This search concerns PdSeS (Pca2_1). We want its lattice parameter a to come to 5.94 Å, within 0.01 Å, by choosing the share of Se replaced by Te. Each setting is calculated with PBEsol in VASP. Settings in between cannot be run. The allowed settings are 0, 25, 50, 75 and 100 %.

At 100 %, the first run gives 6.01 Å.

The first run sits at one end of the available settings. Its value is too high. Settings on one side remain to be tried. Next comes 50 %, with a result of 5.86 Å.

By a straight line through the last two points, the target lies at about 77 %. We run at 75 %, the nearest setting. This gives 5.94 Å.

The value lies within the tolerance. We stop after three runs.